For Cd3Te2Se (Imm2), the pressure is varied until the mean nearest-neighbour distance equals 2.666 Å within 0.006 Å. All runs use PBEsol in VASP 6.6.1. Runs can be performed at the following settings only: 0, 2, 4 and 8 GPa.

First, 0 GPa is tried, giving 2.698 Å.
The value so far is too high. Since pressure usually brings the atoms closer together, 2 GPa was run next. It gave 2.663 Å.
With this, the target of 2.666 Å is matched within the tolerance. The search ends here.